We want to find the biaxial strain in the (0001) plane that brings the volume per atom of InBP2 (R3m) to 17.88 Å³, within 0.06 Å³. The volume per atom is calculated with PBE+D3, using VASP. Calculations can be run only at the following settings: -2, -1, 0, +1 and +2 %.

The first run, at 0 %, gives 18.16 Å³. The value so far is too high. Since stretching a crystal usually gives it more volume, the next run moves to −2 %, which gives 17.62 Å³. A linear estimate from the last two runs puts the target at about −1.0 %. We run the nearest available setting, −1 %, and get 17.88 Å³. This is within the tolerance, so the search ends here after three runs.